The target is a lattice parameter c of 4.796 Å for Al2Cu (I4/mcm), within 0.005 Å. I varied the pressure and calculated each setting with PBEsol in VASP. I can only run it at 0, 2.5, 5 and 7.5 GPa.

I started at 7.5 GPa. That gives 4.734 Å.

The current value is too low. The relevant fact here is that pressure usually shortens the lattice parameters. Following it, the next setting is 5 GPa. That run gives 4.764 Å.

From the last two runs, a linear estimate gives about 2.3 GPa. The closest available choice is 2.5 GPa. The result there is 4.797 Å.

This is close enough to 4.796 Å. The search ends after three runs.